Finding the biaxial strain in the (0001) plane that gives Cd2HgSeS2 (P3m1) a target density

The question is which biaxial strain in the (0001) plane brings the density of Cd2HgSeS2 (P3m1) to 5.64 g/cm³ within 0.01 g/cm³. I calculate this with PBE in VASP 6.6.1. Runs were possible only at -0.8, 0, +0.8 and +1.6 %, so the answer is limited to these settings.

My first run is at +1.6 % and yields 5.59 g/cm³.

Because stretching a crystal usually lowers its density and the current value is too low, the next setting to try is +0.8 %. It gives 5.64 g/cm³. It meets the target of 5.64 g/cm³ within the tolerance, so I made no further runs.